Among 11 crystals of space group R32 that contain oxygen, one with a shear modulus of 78.3 GPa, within 2.0 GPa, is sought. The shear modulus is obtained with MACE-MPA-0+D3(BJ) in MACE 0.3.16, one candidate per run.

The table lists the volume per atom of each candidate, taken from earlier calculations.

| candidate | volume per atom (Å³) |
|---|---|
| SiO2 | 16.1 |
| LuYO3 | 14.0 |
| PrSc3B4O12 | 11.1 |
| PbGeO3 | 13.1 |
| MgHfO3 | 11.5 |
| GaBiO3 | 13.1 |
| LuScO3 | 12.5 |
| ScGaO3 | 10.8 |
| CdSnO3 | 13.1 |
| YInO3 | 14.0 |
| ScAlO3 | 10.1 |

The candidates are crystals of space group R32 that contain oxygen. For such crystals of space group R32 that contain oxygen, earlier results link a larger volume per atom with a lower shear modulus in most cases. The choice relies on this link.

CdSnO3 is calculated first and gives 49.0 GPa.

Since the value is below the target, a crystal with a smaller volume per atom is chosen next. This is ScGaO3 (10.8 Å³), which gives 79.5 GPa.

The result matches the target of 78.3 GPa within the tolerance, so this crystal is the one sought.